# Searching point defects in crystals that contain lead for a target substitution energy

One at a time, 10 point defects in crystals that contain lead are calculated with HSE06 in the unnamed plane-wave code until one reaches a substitution energy of −0.770 eV, within 0.100 eV.

For each candidate, the change in volume per atom from earlier calculations is as follows:

```
candidate	crystal structure	defect	change in volume (%)
PbTiO3	P4mm	C-doped, cell of 30 atoms	0.77
Ti3Pb2O8	C2/m	Ga-doped, cell of 26 atoms	-1.66
PbSe2	I4/mcm	S-doped, cell of 24 atoms	-0.78
PbSe	rock salt	V-doped, cell of 32 atoms	-1.70
PbTe	rock salt	Mg-doped, cell of 32 atoms	-1.37
Sn3PbTe4	Cmmm	As-doped, cell of 32 atoms	-2.22
SnPb3Se4	Pmn2_1	Ge-doped, cell of 32 atoms	-0.62
PbS	rock salt	Ni-doped, cell of 32 atoms	-0.34
Mg3Pb4Se4S3	R3m	As-doped, cell of 42 atoms	-0.49
HfPbO3	R3c	Al-doped, cell of 30 atoms	-5.59
```

Among point defects in crystals that contain lead, earlier results link a larger change in volume per atom to a higher substitution energy in most cases. The search uses this.

The first candidate is Ga-doped Ti3Pb2O8, with a substitution energy of 0.093 eV.

Above the target. Next is V-doped PbSe, whose change in volume per atom is smaller at −1.70 %, giving −0.769 eV.

With this result, the crystal sought is found after two runs.